At which biaxial strain in the (10-10) plane does the mean nearest-neighbour distance of Si3N4 (P6_3/m) come to 1.7255 Å, within 0.0009 Å? This is answered with calculations in VASP, using PBEsol. Calculations are available only at -2.25, -1.5, -0.75 and 0 %.

At 0 %, the first run gives 1.7366 Å. The current value is too high. From physics, stretching a crystal usually moves its atoms apart. The search therefore moves to -0.75 %. This run gives 1.7314 Å. A straight line through the last two runs reaches the target at about -1.60 %. The nearest available setting is -1.5 %. It gives 1.7252 Å. This is within the tolerance of the target. The search stops here.

The table below lists all runs described above, in the order in which they were made.

| strain (%) | mean nearest-neighbour distance (Å) |
|---|---|
| 0 | 1.7366 |
| -0.75 | 1.7314 |
| -1.5 | 1.7252 |